The lattice parameter b of Cr3MoO8 (Cmmm) should reach 6.4771 Å, within 0.0040 Å. The pressure needed for this is found from PBE calculations in Quantum ESPRESSO. Calculations are available only at the following settings: 0, 1.5, 3 and 6 GPa.

At 6 GPa, the first run yields 6.4226 Å.

The value so far is too low. Since pressure usually shortens the lattice parameters, the next run uses 3 GPa, which gives 6.4578 Å.

By a linear estimate, the target lies at about 1.4 GPa. The next run uses the nearest available setting, 1.5 GPa, and gives 6.4766 Å.

This meets the target of 6.4771 Å: 1.5 GPa gives 6.4766 Å, after three runs.